For SrHfO3 (I4/mcm), I searched for the strain along [100] under uniaxial stress that sets its volume per atom to 13.92 Å³, within 0.01 Å³, using PBE in CP2K 2026.2. The settings available to me were limited to 0, +0.75, +1.5 and +2.25 %.

My first run, at 0 %, gives 13.87 Å³. So far the value was too low. It is well established that stretching a crystal usually gives it more volume, so the next setting to try was +1.5 %, and it gave 13.98 Å³. The linear estimate from the last two runs is about +0.68 %. The nearest setting I can use is +0.75 %, which gives 13.92 Å³. So +0.75 % does it, giving 13.92 Å³. The search needed three runs.

Here is the full record of those runs, in the order they were made.

```
strain (%)  volume per atom (Å³)
0                          13.87
1.5                        13.98
0.75                       13.92
```